**Biaxial strain in the (001) plane as a control parameter for the mean nearest-neighbour distance of Al4As3P (Pmm2)**

The aim was to identify the biaxial strain in the (001) plane at which Al4As3P (Pmm2) has a mean nearest-neighbour distance of 2.4233 Å, within 0.0010 Å. To this end, PBEsol calculations were carried out with Quantum ESPRESSO. No runs are possible at settings other than 0, +1, +2 and +3 %.

A first run at 0 % gave 2.4160 Å.
The value obtained so far was too low. Since stretching a crystal usually moves its atoms apart, the search moved to +2 %, which gave 2.4318 Å.
A linear estimate from the previous two runs suggests +0.9 %. Accordingly, +1 % was chosen as the nearest available setting, yielding 2.4239 Å.
With this value, the target is reproduced within the tolerance, and the search was terminated.